We search 12 crystals that contain arsenic for one with an effective hole mass of 0.21 mₑ, within 0.01 mₑ, and calculate each candidate in turn with GLLB-SC in GPAW. We relax the crystal structures with HSE06 before these calculations.

For each candidate, we already know the band gap from previous calculations. The table collects these values.

| candidate | structure | band gap (eV) |
|---|---|---|
| ZnCdSi2As4 | I-4 | 1.552 |
| Cd2Si2SbAs3 | C2 | 0.920 |
| GaBAsP | R3m | 1.189 |
| CdSiSbAs | I2_12_12_1 | 0.600 |
| B4AsP3 | I-42m | 1.755 |
| KMg4As2P | P4/mmm | 2.626 |
| B8SbAsP6 | Amm2 | 1.534 |
| CdSiAs2 | I-42d | 1.319 |
| Cd2Si2Sb3As | C2 | 0.635 |
| Be2GeSnAs4 | I-4 | 1.178 |
| SrCa2AsN | P4/mmm | 1.754 |
| Mg2SiSnAs4 | I-4 | 2.172 |

For crystals that contain arsenic, earlier results link a larger band gap to a larger effective hole mass in most cases, and we pick candidates accordingly.

1. We begin with Mg2SiSnAs4 and obtain an effective hole mass of 0.37 mₑ.
2. Too high, so we pick ZnCdSi2As4, with a smaller band gap of 1.552 eV, and get 0.21 mₑ.

That makes this crystal the one we want, and we stop here.